## A screen of crystals of space group C2/m by density of states near the Fermi level

Among 11 crystals of space group C2/m, the question is which has a density of states near the Fermi level of 0.362 states/eV per atom, within 0.010 states/eV per atom. To answer it, candidates are calculated in turn with SCAN in VASP. All structures were first relaxed with PBE. Only then were the listed properties calculated, with a different method.

The mean atomic mass of each candidate is already known and is listed in the table below.

| candidate | mean atomic mass (u) |
|---|---|
| FeCo2S4 | 43 |
| FeCo2Te4 | 98 |
| Zr2Hf3N5 | 79 |
| TaNbAl6 | 54 |
| FeCo2Se4 | 70 |
| Zr3HfC4 | 63 |
| Si4Ge3 | 47 |
| Sc5PN4 | 31 |
| Ta3Nb2C5 | 79 |
| ScBP2 | 29 |
| Ta4Ge3 | 135 |

To choose among the candidates, we use what earlier results for crystals of space group C2/m show: a higher mean atomic mass mostly comes with a higher density of states near the Fermi level.

The first candidate is FeCo2Se4, with a density of states near the Fermi level of 0.398 states/eV per atom.

The value is too high. A lower mean atomic mass should help, so TaNbAl6 (54 u) is next. Its result is 0.115 states/eV per atom.

The last two points, on a straight line, reach the target at a mean atomic mass near 68 u. The nearest candidate still untried is Zr3HfC4 (63 u), which gives 0.130 states/eV per atom.

No crystal was found. Taken together, the computed values and the search rule indicate that the wanted mean atomic mass lies between 63 u and 70 u. None of the candidates not yet computed falls there. Of the crystals computed, FeCo2Se4 came closest, with 0.398 states/eV per atom.